**Tuning the pressure of Tl (Pm-3m) by volume per atom**

The pressure of Tl (Pm-3m) should reach -0.5 GPa within 0.2 GPa. The volume per atom is varied to find the point. Method: LDA, program: VASP 6.6.1. Calculations can be done for 25.818, 29.449, 29.492, 30.512, 30.875, 31.685 and 32.859 Å³ and for no other settings.

Run 1, at 30.875 Å³: -1.4 GPa. Current value: too low. Since a smaller volume means a higher pressure, the search moves toward 29.449 Å³. The run at 29.449 Å³ gives 0.1 GPa.

Drawing a straight line through the two latest runs points to about 30.019 Å³. So the next run is at 30.512 Å³, which gives -1.1 GPa. By a straight line through the last two results, the target lies near 29.980 Å³. 29.492 Å³ is the closest setting available. It yields 0.0 GPa. The target -0.5 GPa lies between the results for 29.492 Å³ and 30.512 Å³. These two are neighbours among the available settings. Both results are outside the tolerance. The closest is 29.492 Å³, at 0.0 GPa. Linear interpolation puts the target at about 29.956 Å³.